Out of 14 crystals of space group C2, the aim was to find one with a formation energy of -1.837 eV/atom, allowing 0.080 eV/atom. Candidates were calculated one after another with vdW-DF-C09 in SIESTA. From earlier calculations, the mean nearest-neighbour distance was available for all candidates, as shown here.

```
candidate   mean nearest-neighbour distance (Å)
Mg10GaBi                                 3.1006
MgGe2SnO7                                1.8361
In2Cu2SeS3                               2.3605
Mg10GeBi                                 3.0881
Ga2Cu2SeS3                               2.3032
NiSnP2Se6                                2.3610
Sc2BiSbS4                                2.5880
TiGe4SnO12                               1.7966
Mg10AlBi                                 3.1056
Si2CO6                                   1.5004
TiNiP2Se6                                2.2925
ZnGe2SnO7                                1.8306
NiGeP2Se6                                2.3378
CdGe2SnO7                                1.8479
```

For crystals of space group C2, earlier results indicated that a larger mean nearest-neighbour distance mostly went with a higher formation energy. We used this to choose among the candidates. We began with Sc2BiSbS4 and obtained -1.431 eV/atom. Being too high, the result led to the choice of NiGeP2Se6, a crystal with a smaller mean nearest-neighbour distance of 2.3378 Å, which yielded -0.100 eV/atom. The calculation for NiGeP2Se6 moved the result away from the target. The rule of thumb had not held here, so mean nearest-neighbour distance could not be the whole story, and we went on. Since the last result was too high, a candidate with a smaller mean nearest-neighbour distance was taken. For Si2CO6 (1.5004 Å), -2.202 eV/atom was obtained. From the last two results, a linear estimate gave a mean nearest-neighbour distance of about 1.6458 Å. Of those not yet calculated, TiGe4SnO12 was nearest at 1.7966 Å. It gave -1.863 eV/atom. The value was close enough to -1.837 eV/atom, and the search stopped with this crystal.